Runs with PET-OMat-S in UPET are used to find the share of Cu replaced by Ag at which GaCu6Sn (P-6m2) reaches a Poisson's ratio of 0.4107. A deviation of up to 0.0050 is accepted. We can run at 0, 33.3, 83.3 and 100 %. No other settings are possible.

A run at 33.3 % comes first. It gives 0.3659. Too low so far. To find the direction, we try 83.3 %. The result is 0.4123. This result meets the target. The search stops after two runs.